# Which of the crystals that contain cobalt has the wanted density?

Among 10 crystals that contain cobalt, we want one whose density is 6.60 g/cm³, within 0.10 g/cm³. The density comes from HISS calculations in the unnamed plane-wave code, one crystal at a time.

Below is the mean atomic mass of each candidate. These values are already known.

| candidate | structure | mean atomic mass (u) |
|---|---|---|
| CoGe2 | fluorite | 68.1 |
| Nb2CoSi2 | Immm | 60.2 |
| CoNiO2 | R-3m | 37.4 |
| BaCo2O3 | Cmmm | 50.5 |
| CoSnPb | Ima2 | 128.3 |
| FeCoRuGe | F-43m | 72.1 |
| Co4BC | Fdd2 | 43.1 |
| LiCoNiGe | F-43m | 49.3 |
| V3Co | Pm-3n | 52.9 |
| CoSn2 | I4/mcm | 98.8 |

We use a trend from earlier results. In crystals that contain cobalt, a higher mean atomic mass usually comes with a higher density.

1. The first candidate is Co4BC. The calculation gives 8.22 g/cm³.
2. The result is too high, so we go to a lower mean atomic mass. The next candidate is CoNiO2 (mean atomic mass 37.4 u). We get 6.64 g/cm³.

This matches the target of 6.60 g/cm³. The search ends here.